The aim is to find the share of In replaced by Al at which the volume per atom of ScIn2N3 (Cc) reaches 11.7 Å³, within 0.2 Å³. Calculations with PBE in VASP are used. Calculations are available only at 0, 25, 50, 75 and 100 %.

We start at 50 % and obtain 13.6 Å³.

This is too high, and one run does not show which way to go. A second run at 0 % gives 15.6 Å³.

A linear estimate from the last two runs gives about 98 %. The closest setting available is 100 %, which yields 11.7 Å³.

This satisfies the target within tolerance, and the search ends.

All runs so far, in chronological order:

```
share replaced (%)  volume per atom (Å³)
50                                  13.6
0                                   15.6
100                                 11.7
```